## Finding the share of S replaced by As that gives InS (Pnnm) a set lattice parameter c

Search over share of S replaced by As for InS (Pnnm): the lattice parameter c should come to 4.042 Å within 0.005 Å. Calculations: PBE, GPAW 26.7.0. Runs are limited to 0, 6.25, 12.5 and 25 %.

Starting at 25 %, the result is 4.087 Å. First run at an extreme setting: the value is too high. All remaining settings lie on one side of it. Next is 12.5 %, with a result of 4.041 Å. That is near enough to 4.042 Å, so the search ends after two runs.